## Tuning the mean nearest-neighbour distance of K2PtCl6 (Fm-3m) by biaxial strain in the (001) plane

At which biaxial strain in the (001) plane does the mean nearest-neighbour distance of K2PtCl6 (Fm-3m) reach 2.561 Å, within 0.001 Å? Calculations with PET-OMat-S+D3(BJ) in UPET answer this. The settings open to calculation are -2.25, -1.5, -0.75 and 0 %, and no others.

At -0.75 % the result is 2.574 Å. The current value is too high. It is known that stretching a crystal usually moves its atoms apart. The next setting is therefore -2.25 %, giving 2.561 Å. That is close enough to the target, so the search stops here.